We look for the share of Te replaced by Se at which WMoTe4 (single layer) has a lattice parameter a of 3.37 Å. A deviation of up to 0.01 Å is accepted. Each run is a PBEsol calculation with VASP 6.6.1. The list of possible settings is fixed: 0, 37.5, 50, 75 and 100 %. Runs at other settings are not possible.

Run 1 is at 0 % and gives 3.49 Å. Run one sat at the edge of the available settings. The value it gave was too high. So the search can only move one way from here. Next up is 37.5 %, which gives 3.40 Å. A straight line through the last two runs reaches the target at about 50 %. The nearest available setting is 50 %, which gives 3.37 Å. This value is close enough to the target of 3.37 Å. The search took three runs.

All runs from this page are collected here. They appear in the order they were made.

```
share replaced (%),a (Å)
0,3.49
37.5,3.40
50,3.37
```